GaSe (R3m): setting the lattice parameter a through the choice of pressure

The aim was a lattice parameter a of 3.742 Å for GaSe (R3m), to within 0.005 Å, by adjusting the pressure. The calculations used r2SCAN+rVV10 in VASP 6.6.1. Please keep in mind that only 0, 1.5, 3 and 4.5 GPa can be computed. Intermediate settings are not accessible.

At 3 GPa, the calculation gives 3.704 Å. Because pressure usually shortens the lattice parameters, and the current value is too low, the appropriate next step is 0 GPa. The run there gives 3.758 Å.

A straight line through the last two runs reaches the target at about 0.9 GPa. The nearest available setting is 1.5 GPa, which gave 3.732 Å. Between 0 GPa and 1.5 GPa, two adjacent settings, the result passes the target of 3.742 Å, but neither lies within the tolerance. The search therefore concludes without a match. The nearest result is that of 1.5 GPa, at 3.732 Å, and a straight line between the two results suggests the target would be reached at approximately 0.9 GPa.